**Finding a match in minimum direct gap among crystals that contain tin**

The goal is to find, among 12 crystals that contain tin, a crystal whose minimum direct gap is 1.6 eV to within 0.1 eV. The minimum direct gap was computed with rVV10 in the unnamed plane-wave code, candidate by candidate. For each candidate, the volume per atom is already available from earlier calculations:

```
candidate    structure  volume per atom (Å³)
PtSnS4           P-3m1                 21.33
SnSeS             P3m1                 25.29
Sn3Se2S4         P-3m1                 24.70
NbSn2BiO6         Pmm2                 17.05
Sn2AsPCl2           Pm                 30.11
SnO               Cmce                 18.78
GeSnO2          Cmc2_1                 17.08
PtSn3S8          P-3m1                 22.40
Ge4Sn4Te9S3         P1                 32.40
SnPb3Te2Se2         Pm                 33.21
SnPb2I6          P-3m1                 42.21
Ba2GeSnF8         P4mm                 16.75
```

The earlier results for crystals that contain tin point to a trend: a larger volume per atom mostly goes along with a smaller minimum direct gap. That's what guides the choice here.

1. I started with PtSnS4, which gives 1.2 eV.
2. The value falls short, so the search moves to a smaller volume per atom. GeSnO2, with 17.08 Å³, comes out at 2.1 eV.
3. Going by a straight line through the last two results, the target sits at roughly 19.44 Å³ in volume per atom. Next is SnO (18.78 Å³), the closest match left, at 1.6 eV.

It's within the tolerance, so this is the one. Total: three runs.